The aim is to find the pressure at which the lattice parameter b of GaAlN2 (Pmn2_1) reaches 5.519 Å, within 0.003 Å. Calculations with PBE in GPAW 26.7.0 are used to answer this. Calculations are available only at the settings 0, 2, 4 and 6 GPa.

Starting at 0 GPa, the calculation produces 5.539 Å.

At this stage the value was too high. It is known that pressure usually shortens the lattice parameters. The search therefore turned to 2 GPa, and the result was 5.521 Å.

Since this value is within the tolerance of the target value, no further runs are needed.